**Crystals of space group P-6m2 screened by effective hole mass**

The target was an effective hole mass of 1.6 mₑ, within 0.1 mₑ, among 10 crystals of space group P-6m2. Each candidate was calculated separately with r2SCAN+D3(BJ) in VASP. Earlier calculations had already given the band gap of every candidate. These values were as follows.

| candidate | band gap (eV) |
|---|---|
| Al2PN | 1.0 |
| InTe | 0.7 |
| Al4PN3 | 1.6 |
| In4SeS3 | 1.2 |
| AlSe | 1.5 |
| AlInTe2 | 1.0 |
| GaInTe2 | 0.6 |
| Ga4Te3Se | 0.3 |
| GaInTeSe | 0.7 |
| GaTlS2 | 0.7 |

Earlier results for crystals of space group P-6m2 had shown that those with a larger band gap mostly had a larger effective hole mass. This guided the choice of candidates.

The search started with AlSe, for which the result was 0.5 mₑ.

This was too low, so a crystal with a larger band gap came next: Al4PN3, with 1.6 eV. It gave 1.7 mₑ.

With this result, the crystal that had been sought was found after two runs.